## Screening single layers for one particular ionisation energy

Here are 11 single layers. We want one whose ionisation energy comes to 5.554 eV, within 0.040 eV. Candidates are calculated one after another with RPBE in GPAW 26.7.0. A separate method, PBE, was used to relax the structures first.

The band gap of every candidate is known from previous calculations. Here they are.

```json
[
  {"candidate": "InI", "band gap (eV)": 2.315},
  {"candidate": "TaRhS4", "band gap (eV)": 0.504},
  {"candidate": "Sb2Se3", "band gap (eV)": 0.810},
  {"candidate": "ZrTiSn2S8", "band gap (eV)": 0.251},
  {"candidate": "GaP", "band gap (eV)": 1.254},
  {"candidate": "InCl", "band gap (eV)": 2.922},
  {"candidate": "Bi2Se3", "band gap (eV)": 1.187},
  {"candidate": "Sb2Te3", "band gap (eV)": 0.743},
  {"candidate": "Zr2TeSeS2", "band gap (eV)": 0.264},
  {"candidate": "Al7GaTe2Se2S4", "band gap (eV)": 1.617},
  {"candidate": "ZrSeS", "band gap (eV)": 0.850}
]
```

The choice of candidates draws on a trend seen in single layers. There, a larger band gap mostly goes with a lower ionisation energy.

First up is Al7GaTe2Se2S4, with a result of 5.121 eV.

This is below the target. A candidate with a smaller band gap should help, and ZrSeS has one, at 0.850 eV. Its result is 5.917 eV.

A linear estimate from the last two results points to a band gap near 1.200 eV. The closest remaining candidate is Bi2Se3, with 1.187 eV. Its result is 5.561 eV.

That result is close enough to the target of 5.554 eV. The search ends with this crystal.